### Finding a crystal with a wanted elastic constant C11 among crystals of three elements

Using PET-OMat-S in UPET 0.3.1, I calculated the elastic constant C11 for one candidate at a time, to find which of 11 crystals of three elements reaches 46 GPa within 10 GPa.

The following table gives the volume per atom of the candidates, taken from earlier calculations.

```
candidate	volume per atom (Å³)
ZrRu3C (Pm-3m)	13.687
TaNb2C3 (P-3m1)	11.368
Lu2GeTe (I-42d)	36.024
LaAl7N8 (P4/mmm)	10.166
NbCo6W (P-6m2)	11.781
SrHfO3 (cubic perovskite)	14.173
TlIr2Pb2 (P-3m1)	22.604
VFeBi (half-Heusler)	17.441
Ru6GeSn (R-3m)	14.951
La2Zn6Sn3 (P-62m)	22.446
PdWSi (I4mm)	14.455
```

In earlier results for crystals of three elements, the volumes per atom and elastic constants C11 mostly move in opposite directions, a larger volume per atom going with a lower elastic constant C11. I used this when choosing among the candidates.

1. For NbCo6W, the first candidate, the result was 420 GPa.
2. As the value was too high, I moved to Lu2GeTe, whose volume per atom of 36.024 Å³ is larger. It gave 39 GPa.

This is the crystal I was looking for, so the search ends here.